Search for a target defect formation energy among point defects in crystals that contain niobium

Calculations with PBEsol in the unnamed code are used to find which of 8 point defects in crystals that contain niobium has a defect formation energy of -2.75 eV to within 0.30 eV, treating one candidate at a time. For each candidate, the outward shift of the neighbours has already been calculated. The values are as follows.

| candidate | crystal structure | defect | mean outward shift of neighbours (Å) |
|---|---|---|---|
| K2TaNbO6 | Cm | K vacancy (site 1 of 2), cell of 29 atoms | 0.022 |
| TiNbAl12W2 | Pmmm | Nb-on-W antisite, cell of 32 atoms | 0.013 |
| Ba2NbGaO6 | P4/mmm | Nb-on-Ga antisite, cell of 40 atoms | -0.041 |
| TaNb3Al12 | P2/m | Ta-on-Al antisite (site 3 of 6), cell of 32 atoms | -0.001 |
| Ti3NbSi3Ge | Pm | Si vacancy (site 2 of 3), cell of 31 atoms | -0.028 |
| NbMoN2 | P-6m2 | N vacancy, cell of 35 atoms | 0.004 |
| Ta2Nb4C3 | Cm | Nb vacancy (site 1 of 4), cell of 26 atoms | 0.076 |
| La3NbO7 | Cmcm | Nb vacancy, cell of 43 atoms | 0.290 |

Earlier results for point defects in crystals that contain niobium show that those with a larger outward shift of the neighbours mostly have a higher defect formation energy. This guides the choice of candidates.

The first crystal taken up is the Si vacancy in Ti3NbSi3Ge, and its defect formation energy is found to be 2.39 eV. This is above the target, so a crystal with a smaller outward shift of the neighbours is taken next. The choice is the Nb-on-Ga antisite in Ba2NbGaO6, whose outward shift of the neighbours is -0.041 Å, and it gives -2.74 eV. The crystal thus meets the target of -2.75 eV, and the search concludes.